# Finding a crystal with the wanted maximum zone-centre phonon frequency without LO shift among crystals of space group C2/m

I looked for a crystal among 14 crystals of space group C2/m with a maximum zone-centre phonon frequency without LO shift of 296 cm⁻¹, give or take 30 cm⁻¹. Each candidate was calculated in turn with SevenNet-0 in SevenNet 0.13.0. I collected the mean nearest-neighbour distance of the candidates from earlier calculations in this table:

\begin{tabular}{lr}
\hline
candidate & mean nearest-neighbour distance (Å) \\
\hline
Co2PdPt & 2.62 \\
LuGaAg2O4 & 2.08 \\
TiCu & 2.48 \\
SnCO4 & 1.53 \\
Mg2V2O7 & 1.81 \\
Cr3Fe4 & 2.42 \\
Ti5SnC6 & 2.17 \\
In2Pd3Bi2 & 2.80 \\
La2AlBiO6 & 2.09 \\
Ba2BiSbS6 & 2.69 \\
Bi4SbIO4 & 2.51 \\
NbVSi4 & 2.59 \\
Ta2NbAl9 & 2.72 \\
Ti5SnAs6 & 2.61 \\
\hline
\end{tabular}

Earlier results for crystals of space group C2/m show that those with a larger mean nearest-neighbour distance mostly have a lower maximum zone-centre phonon frequency without LO shift. I used this to guide the choice.

I began with SnCO4 and got 1078 cm⁻¹. Since the result is above the target, I picked NbVSi4, with a larger mean nearest-neighbour distance of 2.59 Å. Its result is 323 cm⁻¹. That is close enough to 296 cm⁻¹, so the search ends with this crystal.